## Finding the pressure that gives SnSiO4 (Pmma) the wanted band gap

For SnSiO4 (Pmma), the task is to tune the pressure until the band gap is 3.285 eV to within 0.010 eV. The calculations were done with r2SCAN in VASP. Only 0, 1.5, 3, 4.5 and 6 GPa are available as settings for the runs, so intermediate values can't be checked directly.

I started at 0 GPa and got 3.057 eV. Since the first run used an extreme setting and its value was too low, the search can only move one way from there. The next run, with 3 GPa, gave 3.223 eV. From the last two runs, a linear estimate gives about 4.1 GPa. The next run is at 4.5 GPa, the closest setting available, and it gives 3.288 eV. That sits within the tolerance of the target, so no further runs are needed. Total: three runs.